The question is this. At what volume per atom does the band gap of SiC (rock salt) reach 0.31 eV, within 0.10 eV? We answer it with PBE0 calculations in the unnamed code. The available settings are 6.099, 8.022, 8.057 and 8.49 Å³. No others can be run.

Run one, at 8.057 Å³, returns 0.59 eV. The value is above the target. To find out which way to move, we add a run at 8.49 Å³. This gives 0.00 eV. Here no setting is good enough. The target, 0.31 eV, lies between the results for 8.057 Å³ and 8.49 Å³, which are neighbours. Both are outside the tolerance. Of the two, 8.057 Å³ comes closest with 0.59 eV. Interpolating linearly, the target would be reached at about 8.262 Å³.